It was to be determined which of 11 crystals that contain yttrium has a density of 5.1 g/cm³ within 0.2 g/cm³. Candidates were calculated one after the other using VASP at the PBE level. Known values of the mean atomic mass for the candidates are listed as follows.

| candidate | structure | mean atomic mass (u) |
|---|---|---|
| Y4C3 | Pm-3m | 55.95 |
| YHg | rock salt | 144.75 |
| Y2Be2N | P4/mmm | 41.97 |
| Y2Os | antifluorite | 122.68 |
| Y3B | Cu3Au type | 69.38 |
| YN | WC type | 51.46 |
| RbYSc | P4/nmm | 73.11 |
| Sr2Y | P6/mmm | 88.05 |
| YAl3N4 | Pm-3m | 28.23 |
| GdYF | P-6m2 | 88.38 |
| YHf2O2 | P-3m1 | 95.58 |

In earlier results for crystals that contain yttrium, candidates with a higher mean atomic mass mostly showed a higher density as well. The search is directed accordingly. The calculations began with YHg, whose density came out as 8.3 g/cm³. Since the last result was too high, a candidate with a lower mean atomic mass was taken. For YHf2O2 (95.58 u), 10.7 g/cm³ was obtained. For YHf2O2, the deviation from the target increased, in contradiction to the rule of thumb. Factors other than the mean atomic mass must contribute, and further candidates were considered. A result above the target was obtained, so Y2Be2N was selected, having a lower mean atomic mass of 41.97 u. The calculation gave 2.8 g/cm³. A linear estimate from the last two results placed the target at a mean atomic mass of about 57.58 u. The nearest candidate left was Y4C3 (55.95 u), which gave 5.0 g/cm³. This crystal is therefore the one that was sought, and the search is ended.